Ta3Nb5N8 (Pm): finding the pressure that gives a target lattice parameter b

Using PBEsol in the unnamed plane-wave code, we searched for the pressure at which Ta3Nb5N8 (Pm) has a lattice parameter b of 5.45 Å, within 0.01 Å. Only 0, 4, 8 and 16 GPa are available as settings for the runs.

Starting at 0 GPa, we obtain 5.53 Å. It is known that pressure usually shortens the lattice parameters. The result so far was too high, so the next setting was 4 GPa. This gave 5.51 Å. The linear estimate is 16.0 GPa. The nearest setting we can use is 16 GPa. It gives 5.45 Å. This meets the target within the tolerance. The search required three runs.